### Matching a wanted Young's modulus within crystals that contain cadmium: a computational search

Which of 16 crystals that contain cadmium has a Young's modulus of 45.3 GPa, within 2.0 GPa? We calculate the Young's modulus one candidate at a time with PBEsol in VASP. For each candidate, the mean nearest-neighbour distance is already known from earlier calculations:

| candidate | structure | mean nearest-neighbour distance (Å) |
|---|---|---|
| InCd2AgSe4 | I-42m | 2.613 |
| CsCdP | P4/nmm | 2.974 |
| Zn3Cd2Te2S3 | R3m | 2.436 |
| Cd3Te2Se | Imm2 | 2.698 |
| Zn2CdTe3 | P3m1 | 2.656 |
| Na2Cd3S4 | P-43m | 2.589 |
| Cd3HgTe4 | P-43m | 2.813 |
| Cd5Te4Se | R3m | 2.757 |
| Mg2CdC3N6 | C2/m | 1.487 |
| Zn3Cd2Se2S3 | R3m | 2.399 |
| Cd3HgTeSe3 | P3m1 | 2.665 |
| Mg2Zn3CdO6 | P31m | 1.982 |
| MgZnCd2Te4 | Pmm2 | 2.715 |
| RbCdSb | P4/nmm | 3.180 |
| NaInCd2Se4 | I-42m | 2.631 |
| Cd6TeSe3S2 | P31m | 2.590 |

Since earlier results for crystals that contain cadmium mostly pair a larger mean nearest-neighbour distance with a lower Young's modulus, we choose candidates accordingly.

The first candidate is MgZnCd2Te4, with a Young's modulus of 40.9 GPa.

The result is below the target. Next is NaInCd2Se4, with a smaller mean nearest-neighbour distance of 2.631 Å, giving 29.8 GPa.

For NaInCd2Se4, the value went the wrong way despite its mean nearest-neighbour distance, which shows that other factors matter too. The search goes on. Since the value falls short, we try Zn3Cd2Se2S3, whose mean nearest-neighbour distance is smaller at 2.399 Å. It gives 61.7 GPa.

Drawing a straight line through the latest two results gives a mean nearest-neighbour distance of about 2.518 Å. We calculate Na2Cd3S4 (2.589 Å) and obtain 38.9 GPa.

Since the value falls short, we try Zn3Cd2Te2S3, whose mean nearest-neighbour distance is smaller at 2.436 Å. It gives 45.7 GPa.

That matches the target of 45.3 GPa, so this is the crystal sought.